We sought the pressure at which the lattice parameter a of In3Pd8Sn (P-6m2) reached 4.5042 Å to within 0.0050 Å, using r2SCAN calculations in VASP 6.6.1. The available runs covered 0, 4, 8 and 12 GPa and no other settings.

A first run at 0 GPa gave 4.5376 Å. Because pressure usually shortens the lattice parameters, and the value so far was too high, we moved to 8 GPa. It gave 4.4732 Å. Following a straight line through the previous two runs to about 4.1 GPa, we ran at the nearest setting, 4 GPa, and obtained 4.5035 Å. The value was within the tolerance, which ended the search.